Which of the crystals of space group P-3m1 that contain silicon has the wanted density

There are 11 crystals of space group P-3m1 that contain silicon to choose from. The aim is a density of 8.0 g/cm³, within 0.2 g/cm³. Candidates are calculated one after the other with SevenNet-0 in SevenNet. The mean atomic mass requires no new calculation. The table shows it for every candidate.

```
candidate	mean atomic mass (u)
Li2MgSiO4	16.3
HfSiO4	45.1
K2Si2Ge2O7	30.1
ZrHfIn2Si2	92.6
ZnPtSi2	79.2
Co2NiSi6	38.3
SiGe	50.4
TiSiO4	23.3
Ca2SiO4	24.6
Co2IrSi6	53.2
MgCu2SiO4	30.4
```

Earlier results suggest a rule that holds for crystals of space group P-3m1 that contain silicon. Where the mean atomic mass is higher, the density is mostly higher as well. We follow this rule in choosing candidates.

The starting candidate is Li2MgSiO4. The value obtained is 2.5 g/cm³.

This is too low. The next candidate should have a higher mean atomic mass. We take ZnPtSi2, with a mean atomic mass of 79.2 u. It gives 7.7 g/cm³.

The value is too low. A higher mean atomic mass is called for, so ZrHfIn2Si2 comes next (92.6 u). The result is 7.9 g/cm³.

The result matches the target of 8.0 g/cm³. This crystal is the one sought.